Among 11 crystals that contain bismuth, we want one whose minimum direct gap is 3.44 eV, within 0.10 eV. The minimum direct gap comes from HSE06 calculations in the unnamed code, one crystal at a time. We did not relax the structures with the same method. The relaxation was done before, with r2SCAN. For every candidate, the mean atomic mass is known in advance. Here it is.

| candidate | mean atomic mass (u) |
|---|---|
| In3BiS6 (P2_1/m) | 75 |
| LaBiO4 (C2/c) | 69 |
| BaBiAsO6 (P312) | 57 |
| SrBiAsO6 (P312) | 52 |
| GeBi2Te2Se2 (Imm2) | 129 |
| AlBiO3 (I4/mcm) | 57 |
| CaBiAsO6 (P312) | 47 |
| LuAl2BiO6 (P4/mmm) | 53 |
| Bi4PIO4 (C2/m) | 106 |
| Ba2TaBiO6 (R-3) | 76 |
| NaBiO2 (R-3m) | 66 |

Among crystals that contain bismuth, the minimum direct gap is mostly smaller where the mean atomic mass is higher. This is known from earlier results. We choose candidates with it in mind. Candidate 1 is GeBi2Te2Se2. We get a minimum direct gap of 0.34 eV. The result is too low, so we go to a lower mean atomic mass. The next candidate is NaBiO2 (mean atomic mass 66 u). We get 2.58 eV. The value is below the target. So the next crystal should have a lower mean atomic mass. CaBiAsO6 has 47 u, and it gives 3.42 eV. This matches the target of 3.44 eV. The search ends here.